Among 12 crystals of three elements, the aim is one with a band gap of 3.613 eV, give or take 0.200 eV. The band gap is calculated with PBEsol in VASP for one candidate after another. These values rest on structures that had already been relaxed with a different method, PBE.

The mean atomic mass of every candidate is already known and is listed below.

| candidate | mean atomic mass (u) |
|---|---|
| FeCo2Ni (C2/m) | 58 |
| ScAlP2 (R3m) | 33 |
| Ni8Si3Ge5 (Pm) | 57 |
| Ti2GeO6 (C2) | 29 |
| CdSn2O3 (C2/m) | 66 |
| Si5Sn2Pb (Cm) | 73 |
| NbMnAs2 (P-3m1) | 74 |
| KSbO3 (R-3) | 42 |
| Zr3Si3N8 (P-6) | 34 |
| SiGeO4 (Cm) | 27 |
| MgSiO3 (C2/m) | 20 |
| NbAlFe2 (Heusler) | 58 |

Among crystals of three elements, a higher mean atomic mass has mostly gone together with a smaller band gap in earlier results, and that pattern guides the search.

The search starts with SiGeO4, which gives 4.074 eV. Above the target, then. Next in line is ScAlP2, chosen for its higher mean atomic mass of 33 u, and it gives 1.457 eV. The last two points suggest, along a straight line, a mean atomic mass near 28 u. Among those left, Ti2GeO6 is closest at 29 u, and its result is 3.683 eV. That matches the target of 3.613 eV, so this crystal is the one sought.